Finding the pressure at which BaSrTi2O6 (P4/mmm) reaches a target lattice parameter a

The question here is at which pressure the lattice parameter a of BaSrTi2O6 (P4/mmm) reaches 5.54 Å, within 0.01 Å. Calculations with rigid-ion Morse in LAMMPS 22 Jul 2025 are used to answer it. Within this work, runs are possible at 0, 1.5, 3 and 6 GPa and at no other settings.

A first run is made at 0 GPa and gives 5.61 Å. It is known that pressure usually shortens the lattice parameters. With the present value too high, the next run therefore uses 1.5 GPa, which yields 5.59 Å. From a straight line through the last two points, about 5.2 GPa should reach the target. Running at the nearest setting, 6 GPa, gives 5.55 Å. This is within the tolerance, so the search ends here.

The table below lists all runs described above, in the order in which they were carried out.

| pressure (GPa) | a (Å) |
|---|---|
| 0 | 5.61 |
| 1.5 | 5.59 |
| 6 | 5.55 |